A phonon-limited resistivity at 300 K of 11.0 μΩ cm, to within 0.9 μΩ cm, is wanted from among 12 crystals of space group I4/mmm that contain germanium. The phonon-limited resistivity at 300 K is worked out in the unnamed plane-wave code with PBEsol, one crystal at a time. Each candidate has a known Drude plasma energy from earlier calculations. They are as follows.

```
candidate,Drude plasma energy (eV)
LaRh2Ge2,4.0
CaCu2Ge2,6.0
LaAu2Ge2,4.9
SrNi2Ge2,5.1
Pt2Ge,7.0
CaNi2Ge2,5.3
CaCo2Ge2,3.8
MoGe2,2.5
SrPd2Ge2,5.4
WGe2,3.4
SrCu2Ge2,5.9
CaAg2Ge2,5.5
```

Among crystals of space group I4/mmm that contain germanium, a higher Drude plasma energy has mostly gone with a lower phonon-limited resistivity at 300 K in earlier results. The search uses this as a guide, within crystals of space group I4/mmm that contain germanium.

1. Starting with MoGe2, the result is 31.3 μΩ cm.
2. That is too high, so next comes a crystal with a higher Drude plasma energy: SrNi2Ge2, at 5.1 eV. It gives 29.2 μΩ cm.
3. Since the value is too high, Pt2Ge is chosen for its higher Drude plasma energy of 7.0 eV. Its result is 6.0 μΩ cm.
4. Below the target, so the search moves to a lower Drude plasma energy. SrCu2Ge2, with 5.9 eV, gives 10.9 μΩ cm.

This is the crystal in question, and the search ends.